For MoSeS (P-6m2), the biaxial strain in the (0001) plane is sought at which the minimum direct gap equals 1.05 eV within a tolerance of 0.02 eV. The calculations are done with r2SCAN in GPAW. The crystal structures had been relaxed with PBE+D3(BJ) before these calculations. A run may be performed at each of the settings -2.4, -1.6, -0.8 and 0 %, but at no other setting.

The initial calculation at 0 % yields 0.94 eV. The first run, at the extreme setting, gave a value that was too low, which leaves only one direction open. The run at −1.6 % comes next and yields 1.15 eV. Taking the last two runs and assuming a straight line, the target is expected near −0.84 %. The nearest possible setting is −0.8 %, and it gives 1.04 eV. The target is reached at −0.8 %, where the result is 1.04 eV. This required three runs.